Out of 12 crystals that contain nickel, we want one whose Young's modulus comes to 51.1 GPa, with a tolerance of 7.0 GPa. The Young's modulus is computed with MACE-MPA-0 in MACE 0.3.16, one candidate after another.

For each candidate, the volume per atom is known from previous calculations:

```
candidate   structure  volume per atom (Å³)
Ni5Sn             R32                  12.3
AlCd2Ni            Pm                  18.1
TiFeNi3Pt3      P-4m2                  13.5
HfCoNiSi2        Cmme                  13.6
Fe2Co3Ni3        P4mm                  11.2
Al3Ni2Cu3       P-6m2                  13.2
NiPdSn8          C222                  24.0
Ni3Ag3Sn2       P-4m2                  15.9
Hf3NiSi4           Pm                  16.1
CaLiNiP2        I-4m2                  15.3
VCoNiRuSi8         Cm                  14.1
TaAl2Ni       Heusler                  14.2
```

The choice is guided by what earlier results show for crystals that contain nickel: where the volume per atom is larger, the Young's modulus is mostly lower.

First we calculate Al3Ni2Cu3 and get 141.3 GPa.

We are above the target. The next crystal, AlCd2Ni, has a larger volume per atom (18.1 Å³) and gives 56.3 GPa.

We found it: AlCd2Ni comes out at 56.3 GPa, within tolerance, after two runs.